**Search over biaxial strain in the (001) plane for a target band gap in ZrO2 (P4_2/nmc)**

This entry tracks a search over biaxial strain in the (001) plane for ZrO2 (P4_2/nmc). The target is a band gap of 4.0 eV within 0.1 eV, and each run uses TPSS in Quantum ESPRESSO. Relaxation of the structures was done separately, with PBE, ahead of these runs. Runs can be done at 0, +1.2, +2.4 and +3.6 % only.

At 0 %, the first calculation returns 4.2 eV. With the starting run at the edge of the range and its value too high, all remaining candidates lie on one side. Result for +2.4 %: 3.8 eV.

From the last two runs, a linear estimate gives roughly +1.2 %. The closest setting that can be run is +1.2 %, and it yields 4.0 eV. Close enough to 4.0 eV. Done after three runs.

Below is the full list of runs, kept in the order in which they were done.

| strain (%) | band gap (eV) |
|---|---|
| 0 | 4.2 |
| 2.4 | 3.8 |
| 1.2 | 4.0 |